### The biaxial strain in the (110) plane that gives SrLaGaO4 (I4mm) a chosen in-plane stress

Calculations with vdW-DF-cx, run in SIESTA, were used to find the biaxial strain in the (110) plane that brings the in-plane stress of SrLaGaO4 (I4mm) to −4.560 GPa, allowing a deviation of 0.400 GPa. Calculations for this entry are available only at -1.5, -0.75, +0.75 and +1.5 %.

The search begins at +1.5 %, where the result is 4.050 GPa. Given that more stretching needs more tensile stress, a result that is too high calls for a move toward −0.75 %. The run there gives −2.277 GPa.

By a linear estimate from the last two runs, the target should lie near −1.56 %. Using the closest available setting, −1.5 %, gives −4.665 GPa. This result lies within the tolerance, and the search ends.